# Dependence of the mean nearest-neighbour distance of ZrN (rock salt) on the strain along [001] under uniaxial stress

For ZrN (rock salt), the strain along [001] under uniaxial stress is varied until the calculated mean nearest-neighbour distance equals 2.269 Å within 0.004 Å. All runs use PBE in VASP. Calculations are available only at the settings -2.4, -1.6, -0.8 and 0 %.

A first calculation at 0 % gives a value of 2.298 Å.

At this stage the value was too high. It is known that stretching a crystal usually moves its atoms apart. The search therefore turned to -1.6 %, and the result was 2.261 Å.

With the target between the values found at -1.6 % and 0 %, the next setting is -0.8 %, between these two. The result is 2.280 Å.

Between the neighbouring settings -1.6 % and -0.8 %, the result passes the target of 2.269 Å, but neither setting gives a value within the tolerance. The closest result, 2.261 Å, belongs to -1.6 %. A linear estimate between the two puts the target at about -1.26 %.